At what biaxial strain in the (001) plane does Sr2MgIrO6 (Fm-3m) reach a mean nearest-neighbour distance of 2.082 Å, within 0.002 Å? I addressed this with a series of PET-OMat-S calculations in UPET 0.3.1. Calculations can be carried out only at the following settings: -3.6, -2.4, -1.2 and 0 %.

I started the search at 0 %, which gave 2.128 Å. It is known that stretching a crystal usually moves its atoms apart. As my value so far was too high, I moved to -2.4 %, where the calculation gave 2.098 Å.

From a linear estimate through the last two points, the target should lie at roughly -3.7 %. I chose -3.6 % as the nearest available setting, which gave 2.083 Å. With this value inside the tolerance, I stopped the search after three runs in total.

The complete sequence of runs described above is listed in the following table.

```
strain (%)  mean nearest-neighbour distance (Å)
0                                         2.128
-2.4                                      2.098
-3.6                                      2.083
```